**Search among crystals that contain oxygen for a given shear modulus**

Which of the 12 crystals that contain oxygen reaches a shear modulus of 30 GPa, within 3 GPa? To answer this, PBE+D3 calculations in SIESTA are run for one candidate at a time.

For each candidate, the formation energy is already known from earlier calculations:

| candidate | structure | formation energy (eV/atom) |
|---|---|---|
| LiBiO3 | R-3 | -1.20 |
| Ba2ZnHgO4 | P4/mmm | -1.87 |
| AlGa2InO6 | R3 | -2.06 |
| LiAuO | I4/mmm | -0.98 |
| LiBiO3 | R-3c | -1.19 |
| Sb2IBrO2 | P4mm | -1.09 |
| ZnO | wurtzite | -1.49 |
| Bi2IBrO2 | P4mm | -1.23 |
| MgZnAl4O8 | F-43m | -2.91 |
| CdSnO3 | R32 | -1.45 |
| In2Ag3BiO6 | C2/m | -1.05 |
| SiCO4 | C222_1 | -1.84 |

For crystals that contain oxygen, earlier results point to a link: a higher formation energy usually comes with a lower shear modulus. The search uses this as a guide.

A first calculation, for In2Ag3BiO6, yields a shear modulus of 22 GPa. This is too low, so a crystal with a lower formation energy is next: LiBiO3 (R-3), with -1.20 eV/atom. It gives 27 GPa. Its value matches the target of 30 GPa within the tolerance, so the search ends here.